Which of 11 crystals that contain tungsten has a formation energy of 0.38 eV/atom, within 0.05 eV/atom? We calculate the formation energy with mBEEF in VASP, one candidate at a time. Earlier calculations give us a starting point: the mean nearest-neighbour distance of each candidate, shown in the table below.

```
candidate         mean nearest-neighbour distance (Å)
WMo3 (Immm)                                    2.7133
Au7W (Fm-3m)                                   2.8688
Cu7W (Fm-3m)                                   2.5774
HfWO4 (P-42_1m)                                1.9802
Rh7W (Fm-3m)                                   2.6827
TiAl2W5 (P-4m2)                                2.5351
Al10WMo (P321)                                 2.7256
Nb4WC2N3 (P-6m2)                               2.2046
TiNbWC3 (P3m1)                                 2.1733
NbW (Cmmm)                                     2.7616
TiAlWC (P-3m1)                                 2.2599
```

When choosing among crystals that contain tungsten, it helps that a larger mean nearest-neighbour distance has mostly gone with a higher formation energy in earlier results for such crystals. We let this guide the search.

1. Starting with NbW, we find a formation energy of -0.06 eV/atom.
2. Too low. The next candidate should have a larger mean nearest-neighbour distance, so we pick Au7W, with 2.8688 Å, and get 0.37 eV/atom.

This is the crystal that meets the target, found after two runs.